For Mg4SiSnO8 (F-43m), we search for the share of Mg replaced by Zn that gives a formation energy of -1.706 eV/atom, with a tolerance of 0.040 eV/atom. The calculations use PBEsol in the unnamed code. You can pick from 0, 25, 50, 75 and 100 %, and no other settings are possible for the runs.

We start at 0 % and get -2.539 eV/atom. The first run, at the outermost setting, gave a value that is too low. With that, the search can only move in one direction. Next comes 25 %, with a result of -2.334 eV/atom.

Still short of the target, though moving the right way. At 50 %, further along, the result is -2.127 eV/atom. Since the last step went the right way without reaching the target, we try 100 %, further on, which gives -1.705 eV/atom. That is close enough to -1.706 eV/atom, and the search ends after four runs.